This search looks for the share of Ta replaced by V that brings the volume per atom of TaB2 (P6/mmm) to 9.01 Å³, to within 0.07 Å³, using PET-OMAD-S in UPET 0.3.1. Runs are available at 0, 33.3, 66.7 and 100 % and at no other settings.

A first calculation at 33.3 % yields 8.64 Å³. Too low, then. With just one result there is no telling which way to turn, so the search tries 0 % next and obtains 9.03 Å³. That is within the tolerance, so the search ends there, after two runs. Judging by interpolation between the runs, exactly 9.01 Å³ lies at around 1.7 %.